The question was what strain along [0001] under uniaxial stress brings the minimum direct gap of Cd3SeS2 (P3m1) to 0.44 eV, give or take 0.01 eV. I searched for the answer with PBEsol in Quantum ESPRESSO 7.5. I can't choose the setting freely. The runs can be done at -1, 0, +1 and +2 % and at no other values.

Starting at 0 %, I got a value of 0.52 eV. The value was above the target. Since a single run doesn't show the direction, I made a second one at -1 %, which gave 0.55 eV. From a linear estimate based on the last two results, the target should lie near +2.7 %. I ran the closest available setting, +2 %, and got 0.44 eV. This is close enough to 0.44 eV, and the search ended with that run.